Among 13 indium-doped crystals, we look for a maximum gap near the Fermi level of 1.152 eV, give or take 0.080 eV. The candidates are calculated one after another using r2SCAN in VASP. Here is the change in volume per atom of each candidate, as found in earlier calculations.

```
candidate	crystal structure	defect	change in volume (%)
Sr2HfSnO6	I4/m	In-doped, cell of 40 atoms	0.99
SiGe5N8	I-4	In-doped, cell of 28 atoms	3.42
Si3Ge	Pmc2_1	In-doped, cell of 32 atoms	1.43
CdSiSnO5	C2/c	In-doped, cell of 32 atoms	3.90
MgCuO2	P2_1/m	In-doped, cell of 32 atoms	0.81
GeSnTeS	R3m	In-doped, cell of 28 atoms	0.15
Pb3O4	Pbam	In-doped, cell of 28 atoms	-2.58
NaSnN	P6_3mc	In-doped, cell of 24 atoms	0.83
Al2AsP	R3m	In-doped, cell of 28 atoms	1.54
CuBC4N4	P-43m	In-doped, cell of 40 atoms	2.64
ZrTiPb2O6	P4mm	In-doped, cell of 30 atoms	-0.09
Ge2SiN4	spinel	In-doped, cell of 28 atoms	3.14
GeSnO4	I-4m2	In-doped, cell of 30 atoms	0.89
```

Among indium-doped crystals, a larger change in volume per atom has mostly gone with a larger maximum gap near the Fermi level in earlier results, which helps us decide what to try.

The search begins with In-doped CdSiSnO5, which gives 1.986 eV.

With the result above the target, the next choice is In-doped CuBC4N4, which has a smaller change in volume per atom of 2.64 %. Its result is 2.489 eV.

This time the rule of thumb fails: In-doped CuBC4N4 takes us further from the target, which shows that the change in volume per atom alone does not decide the outcome. We continue. We need to come down, so we try a smaller change in volume per atom: In-doped MgCuO2 at 0.81 %, which gives 1.118 eV.

This crystal is the one we were looking for, and the search stops here.